**Search for the share of Bi replaced by Sb that gives Bi2TeO2 (I4/mmm) the wanted lattice parameter a**

Using MACE with MACE-MPA-0, a series of runs for Bi2TeO2 (I4/mmm) was made to locate the share of Bi replaced by Sb that gives a lattice parameter a of 4.0182 Å to within 0.0020 Å. At 0, 5.56, 10 and 25 %, and at no other setting, runs could be performed.

The search begins at 25 %, where the result is 3.9792 Å. Here the opening run sat at a limit of the range and came out too low. The search therefore turns to the remaining side, where 5.56 % gives 4.0101 Å. Next, 0 % is chosen as the available setting nearest to 0.5 %, where a straight line through the last two results meets the target. It gives 4.0169 Å. Since this is within the tolerance, no further runs are needed, and the search is complete after three runs.